Target: a shear modulus of 34.2 GPa, within 3.0 GPa. Candidates: 10 crystals that contain aluminium. Method: PBEsol in VASP, one candidate per run. For each candidate, the formation energy from earlier calculations is as follows:

| candidate | structure | formation energy (eV/atom) |
|---|---|---|
| Al4PN3 | Pm | -1.0555 |
| LiAlO2 | R-3m | -2.8347 |
| TaAlPb2O6 | Fm-3m | -2.3162 |
| Al3GaO6 | R3 | -2.8466 |
| Al2S3 | Cc | -1.0580 |
| AlIn2AsP2 | P3m1 | -0.2713 |
| AlIn2Sb3 | I-4m2 | -0.0774 |
| Al4AsP3 | I-42m | -0.5368 |
| AlAsO4 | P3_221 | -2.0325 |
| LaYAl2O6 | P-3m1 | -3.2531 |

Earlier results for crystals that contain aluminium show that a higher formation energy mostly goes with a lower shear modulus. This guides the choice.

For AlIn2Sb3, the first candidate, the shear modulus comes out as 23.2 GPa.

Below the target. Next is Al4AsP3, whose formation energy is lower at -0.5368 eV/atom, giving 44.1 GPa.

By a linear estimate from the last two results, the target lies near a formation energy of -0.3192 eV/atom. The closest candidate left is AlIn2AsP2 (-0.2713 eV/atom), which yields 33.9 GPa.

With this result, the crystal sought is found after three runs.